The aim of this numerical experiment is to find, among 8 crystals that contain gallium, one whose maximum zone-centre phonon frequency without LO shift is 369 cm⁻¹ within 10 cm⁻¹. The maximum zone-centre phonon frequency without LO shift is calculated with PBEsol in VASP, one candidate at a time. Earlier calculations provide the mean nearest-neighbour distance for every candidate, and these values are collected in the table below.

| candidate | mean nearest-neighbour distance (Å) |
|---|---|
| TiGa3 (I4/mmm) | 2.65 |
| GaN (NiAs type) | 2.13 |
| GaIn5SbP5 (P3m1) | 2.53 |
| ScGaB2N4 (P-42m) | 1.73 |
| Al2GaSbAs2 (P3m1) | 2.49 |
| Ga5Sb2As2P (R3m) | 2.46 |
| Al2Ga2InP5 (I-4m2) | 2.38 |
| MnGa (P4/mmm) | 2.60 |

Earlier results for crystals that contain gallium show that those with a larger mean nearest-neighbour distance mostly have a lower maximum zone-centre phonon frequency without LO shift, and this guides the choice of the next candidate.

For Al2Ga2InP5, with which the search opens, the result is 446 cm⁻¹.

To bring the value down toward the target, a crystal with a larger mean nearest-neighbour distance is chosen next: Al2GaSbAs2, at 2.49 Å, which gives 366 cm⁻¹.

That agrees with the target of 369 cm⁻¹ closely enough, so this is the crystal in question, and the search stops.